The task is to find the biaxial strain in the (111) plane that brings the maximum zone-centre phonon frequency without LO shift of SiC (zinc blende) to 802 cm⁻¹ within 2 cm⁻¹. I use PBEsol in GPAW 26.7.0 for each run. I can only carry out calculations at -1, -0.5, 0, +0.5 and +1 % and at no other setting.

The first run, at −1 %, gives 808 cm⁻¹. Starting from the extreme setting gave a value that is too high, so I move inward to 0 %. The result is 788 cm⁻¹.

A straight line through the last two runs reaches the target at about −0.70 %. The nearest available setting is −0.5 %, which gives 798 cm⁻¹. Since −1 % and −0.5 % are adjacent settings whose results straddle the target of 802 cm⁻¹, and both fall outside the tolerance, no setting succeeds. I report −0.5 % as the closest, with 798 cm⁻¹, and an interpolated estimate of about −0.70 %.